## Finding the biaxial strain in the (0001) plane at which GePbB2O6 (R-3) reaches a target mean nearest-neighbour distance

At which biaxial strain in the (0001) plane does the mean nearest-neighbour distance of GePbB2O6 (R-3) reach 1.5565 Å, within 0.0010 Å? Calculations with PBE in CP2K 2026.2 answer this. Calculations can be done at -3, -1.5, 0, +1.5 and +3 % and at no other setting.

At 0 %, the first run gives 1.5666 Å.
It is known that stretching a crystal usually moves its atoms apart. With the current value too high, the search continues at -1.5 %, which yields 1.5600 Å.
By a linear estimate from the last two runs, the target lies at about -2.3 %. The next run is at -3 %, the nearest available setting, and gives 1.5540 Å.
Both -3 % and -1.5 % miss 1.5565 Å, although the target lies between their results and no setting exists between them. The best available choice is -3 %, which gives 1.5540 Å. A linear estimate puts the crossing near -2.4 %.